Among 14 films that contain arsenic, I searched for one whose ionisation energy equals 5.482 eV to within 0.050 eV, using PBEsol calculations in GPAW, one candidate at a time. For reference, the candidates and their mean nearest-neighbour distance, known from earlier calculations, are:

```json
[
  {"candidate": "Li2AlAuAs2(11-20)", "crystal structure": "R3m", "film": "6.4 Å", "mean nearest-neighbour distance (Å)": 2.4957},
  {"candidate": "BeGeAsP(11-20)", "crystal structure": "R3m", "film": "7.5 Å", "mean nearest-neighbour distance (Å)": 2.2191},
  {"candidate": "B3AsP2(11-20)", "crystal structure": "P3m1", "film": "9.8 Å", "mean nearest-neighbour distance (Å)": 1.9441},
  {"candidate": "AlB3As2P2(010)", "crystal structure": "Cm", "film": "3.4 Å", "mean nearest-neighbour distance (Å)": 1.9571},
  {"candidate": "CdAs(010)", "crystal structure": "Pbca", "film": "3.9 Å", "mean nearest-neighbour distance (Å)": 2.5629},
  {"candidate": "Li3As(111)", "crystal structure": "Cu3Au type", "film": "4.5 Å", "mean nearest-neighbour distance (Å)": 2.6403},
  {"candidate": "Al2InAsP2(11-20)", "crystal structure": "P3m1", "film": "8.0 Å", "mean nearest-neighbour distance (Å)": 2.3910},
  {"candidate": "Tl3AsSe3(11-20)", "crystal structure": "R3m", "film": "14.7 Å", "mean nearest-neighbour distance (Å)": 2.6757},
  {"candidate": "AlGa4As5(010)", "crystal structure": "Cm", "film": "8.1 Å", "mean nearest-neighbour distance (Å)": 2.4470},
  {"candidate": "K2Be2AsP(11-20)", "crystal structure": "P-6m2", "film": "3.8 Å", "mean nearest-neighbour distance (Å)": 2.3870},
  {"candidate": "B2SbAs(11-20)", "crystal structure": "R3m", "film": "3.5 Å", "mean nearest-neighbour distance (Å)": 2.0309},
  {"candidate": "CuAgAs2S2(100)", "crystal structure": "Pmn2_1", "film": "5.7 Å", "mean nearest-neighbour distance (Å)": 2.2469},
  {"candidate": "In6SbAs5(010)", "crystal structure": "Cm", "film": "6.5 Å", "mean nearest-neighbour distance (Å)": 2.6431},
  {"candidate": "InBAsP(11-20)", "crystal structure": "P3m1", "film": "3.7 Å", "mean nearest-neighbour distance (Å)": 2.0647}
]
```

I picked the next candidate using a trend seen in earlier results for films that contain arsenic, where those with a larger mean nearest-neighbour distance mostly have a lower ionisation energy.

1. Starting with CdAs(010), I obtain 4.616 eV.
2. To raise the result, I turned to BeGeAsP(11-20), which has a smaller mean nearest-neighbour distance of 2.2191 Å. Its result is 5.114 eV.
3. Drawing a straight line through the two most recent results gives a mean nearest-neighbour distance of roughly 1.9650 Å. I therefore calculated AlB3As2P2(010) (1.9571 Å), the nearest candidate left, and obtained 5.512 eV.

The search therefore ends here, with this crystal as the one sought.